# Al2GaSb3 (P3m1): setting the lattice parameter c by pressure

The question is which pressure brings the lattice parameter c of Al2GaSb3 (P3m1) to 10.6457 Å, within 0.0100 Å. Calculations with PBEsol in VASP answer it. Runs are possible only at 0, 1, 2, 3 and 4 GPa.

Starting at 3 GPa yields 10.4714 Å. The value so far is too low. It is known that pressure usually shortens the lattice parameters. This points to 1 GPa. The run there gave 10.5840 Å. A straight line through the last two runs reaches the target near -0.1 GPa. The nearest available setting is 0 GPa. It gives 10.6478 Å. This is within the tolerance. The search ends.